The strain along [111] under uniaxial stress at which CdS (zinc blende) attains a minimum direct gap of 0.934 eV, within 0.006 eV, is sought through calculations with PBEsol in VASP. Values exist only at 0, +1.2, +2.4 and +3.6 %, with no intermediate settings.

The search starts at 0 %, with 1.008 eV.

A value above the target at the outermost setting leaves settings on one side only. The next, +2.4 %, yields 0.936 eV.

The target of 0.934 eV is thus met within the tolerance.